For YAl2GaN4 (C2/m), the strain along [100] under uniaxial stress is to be found at which the band gap comes to 1.71 eV, with a tolerance of 0.01 eV. The runs are done with LDA in FLEUR. The calculations were done on structures that had previously been relaxed with r2SCAN. Runs may be carried out at -1, -0.5, 0, +0.5 and +1 %, and at no other settings.

First, 0 % is tried. This gives 1.73 eV. This lies above the target. To see which way to go, a second run is made at +0.5 %, which gives 1.71 eV. The result lies close enough to the target, and no further runs are needed. In total, two runs were made.